### Finding the pressure that gives KLiSe (P4/nmm) the wanted lattice thermal conductivity at 300 K

This search concerns KLiSe (P4/nmm). We want the pressure at which its lattice thermal conductivity at 300 K is 7.4 W/(m K), within 0.2 W/(m K). All runs use PBEsol in VASP. Only the settings 0, 1.5, 3 and 4.5 GPa can be used for the runs.

At 1.5 GPa, the first run gives 4.9 W/(m K). Too low. With only one run, the direction is unknown. So we try 0 GPa next and get 3.5 W/(m K).

We draw a straight line through the last two results. It meets the target at about 4.2 GPa. We run at 4.5 GPa, the closest setting we have, and get 7.4 W/(m K). That meets the target of 7.4 W/(m K). No more runs are needed.

The table below lists all runs in the order in which they were made.

| pressure (GPa) | lattice thermal conductivity at 300 K (W/(m K)) |
|---|---|
| 1.5 | 4.9 |
| 0 | 3.5 |
| 4.5 | 7.4 |